To establish the pressure at which the change in volume per atom of ZrGeO4 (I-4m2) equaled -2.3 % to within 0.2 %, a series of PBE calculations was run in CP2K. Only the settings 2, 4, 6 and 8 GPa were available for the calculations.

The starting point was 6 GPa, with a result of -3.4 %.

The value so far was too low, so a second calculation was performed at 2 GPa to determine the direction. This gave -1.2 %.

A straight line through the last two runs reached the target at about 4.0 GPa. The nearest available setting, 4 GPa, gave -2.4 %.

The target of -2.3 % was thus met within the tolerance, and no further runs were made.

For reference, the complete set of runs is tabulated below in the order of execution.

| pressure (GPa) | change in volume (%) |
|---|---|
| 6 | -3.4 |
| 2 | -1.2 |
| 4 | -2.4 |